Runs with HSE06 in VASP are used to find a crystal with an ionisation energy of 5.27 eV, within 0.04 eV. There are 11 films that contain aluminium to choose from, and they are calculated one at a time. These calculations start from structures relaxed with PBE. The band gap of each candidate is known from earlier calculations. The table lists these values.

```
candidate        crystal structure                    film  band gap (eV)
AlB3N4(11-20)                 P3m1                   5.4 Å            3.7
AlSb(110)              zinc blende                  11.0 Å            1.2
AlInSbAs(11-20)                R3m                   8.8 Å            1.5
GaAlAs2(11-20)                 R3m                   8.1 Å            1.8
ZnAlInS4(11-20)                R3m                   9.9 Å            2.3
AlInP2(11-20)                  R3m                  16.2 Å            1.9
Al5SbAsP3(100)                   –  8 Å, Sb at the surface            1.9
AlInAsP(11-20)                 R3m                  10.3 Å            1.5
Al2CS(11-20)                   R3m                  10.4 Å            1.7
AlP(10-10)                wurtzite                  13.5 Å            2.5
AlIn2As3(11-20)               P3m1                   6.4 Å            1.1
```

Among films that contain aluminium, a larger band gap mostly goes with a higher ionisation energy. The search uses this to pick candidates. The first candidate is GaAlAs2(11-20). Its ionisation energy comes out as 5.59 eV. Too high a value calls for a smaller band gap. The next candidate is AlSb(110), at 1.2 eV. The result is 5.28 eV. The result matches the target of 5.27 eV within the tolerance. The search ends with this crystal.